We want to find the strain along [0001] under uniaxial stress that brings the uniaxial stress of Ga3InO6 (R3) to -3.7 GPa, give or take 0.4 GPa, using PBEsol in Quantum ESPRESSO. Runs can be done at -1.5, -0.75, +0.75 and +1.5 %, but not at any setting in between or beyond.

Our starting point is +1.5 %, which gives 3.5 GPa. Physics helps here: more stretching needs more tensile stress. As the current value is too high, we move to -0.75 %. The result is -1.8 GPa.

A linear estimate from the last two runs points to about -1.56 %. We use -1.5 %, the nearest setting we can run, and obtain -3.5 GPa. This result is close enough, so no further runs are needed.

The following table gathers the runs above, listed in the sequence in which they were performed.

| strain (%) | uniaxial stress (GPa) |
|---|---|
| 1.5 | 3.5 |
| -0.75 | -1.8 |
| -1.5 | -3.5 |